### Finding the share of V replaced by Mo that gives V3Sn (Pm-3n) a chosen lattice parameter a

At which share of V replaced by Mo does the lattice parameter a of V3Sn (Pm-3n) reach 4.8999 Å, within 0.0010 Å? This section answers the question with PBEsol calculations in the unnamed plane-wave code. The runs can only be made at the following settings: 0, 4.17, 8.33 and 16.67 %.

At 8.33 %, the first run gives a value of 4.9135 Å. The result lies too high. One point alone does not show the trend, so we add a run at 4.17 %, which yields 4.9063 Å. A straight line through the last two runs reaches the target at about 0.5 %. The nearest available setting is 0 %, which gives 4.9004 Å. With this result close enough to 4.8999 Å, the search ends after three runs.